## Finding the biaxial strain in the (110) plane at which Na2MnCoAs2 (P-4m2) reaches a set volume per atom

For Na2MnCoAs2 (P-4m2), the volume per atom depends on the biaxial strain in the (110) plane. Runs with MACE-MPA-0 in MACE 0.3.16 find the biaxial strain in the (110) plane that gives 18.80 Å³, within 0.05 Å³. Calculations can be done at -1.6, -0.8, 0, +0.8 and +1.6 % and at no other setting.

At 0 %, the first run gives 18.58 Å³.

The value is too low. We know that stretching a crystal usually gives it more volume. So we move to +1.6 %. The result is 19.07 Å³.

The last two runs define a straight line. It meets the target near +0.72 %. The closest setting is +0.8 %, which gives 18.83 Å³.

This is close enough. The search stops.

All runs described above are given below, in order.

| strain (%) | volume per atom (Å³) |
|---|---|
| 0 | 18.58 |
| 1.6 | 19.07 |
| 0.8 | 18.83 |